### Adjusting pressure to reach a target effective electron mass in LaSc2SbO6 (R32)

Using r2SCAN in VASP, runs on LaSc2SbO6 (R32) are made at several values of pressure until the effective electron mass comes to 0.390 mₑ, within 0.004 mₑ. No settings other than 0, 4, 8, 12 and 16 GPa could be computed in this series.

A first calculation was made at 0 GPa. It gave 0.472 mₑ. Because the first run was made at the extreme setting and its result was too high, the search can proceed in one direction only. The run at 4 GPa followed and gave 0.448 mₑ. A straight line through the last two runs reaches the target at about 13.7 GPa. The nearest available setting, 12 GPa, gave 0.409 mₑ. According to a linear estimate based on the last two runs, the target lies at about 15.9 GPa. The nearest possible setting is 16 GPa, and it gave 0.391 mₑ. This result falls within the accepted tolerance around the target of 0.390 mₑ. No further setting was tested.